Which of the crystals that contain indium reaches the wanted band gap

The aim here is to find which of 8 crystals that contain indium has a band gap of 0.65 eV within 0.03 eV, calculating the band gap with revPBE in PySCF for one candidate at a time. Each structure entered these calculations after a prior relaxation with PBEsol.

The following table gives the known mean atomic mass of each candidate.

```
candidate	structure	mean atomic mass (u)
AlIn3As3P	Pm	78.4
In2CuPS2	I-4m2	64.7
CsRbLiInCl6	F-43m	55.3
In4AsP3	P-43m	78.4
GaIn2P3	P3m1	65.4
LaIn3	Cu3Au type	120.8
In2AsP	R3m	83.9
In2AsP	P-4m2	83.9
```

The choice of candidates was guided by a trend seen earlier for crystals that contain indium: where the mean atomic mass is higher, the band gap is mostly smaller.

The search begins with AlIn3As3P, which gives a band gap of 0.41 eV. Since the result lies below the target, the next candidate has a lower mean atomic mass. It is GaIn2P3, at 65.4 u, and it gives 0.65 eV. This crystal meets the target within the tolerance and ends the search.